### CdTe (zinc blende): finding the share of Te replaced by S that gives the wanted Debye temperature

The task: find the share of Te replaced by S at which CdTe (zinc blende) has a Debye temperature of 158.1 K, within 3.0 K. We use PBE in GPAW 26.7.0 for each run. Keep the available settings in mind. They are 0, 25, 50, 75 and 100 %, and nothing in between.

At 50 %, the first run gives 182.7 K. That is too high. One run does not tell us which way to go, so we try a second setting, 100 %. It gives 223.0 K. Using a straight line through the last two runs, we expect the target near 19 %. The closest setting is 25 %, and it gives 169.7 K. A straight line through the last two runs reaches the target at about 9 %. The nearest available setting is 0 %. It gives 160.1 K. The search ends here, after four runs, since this result meets the target within the tolerance.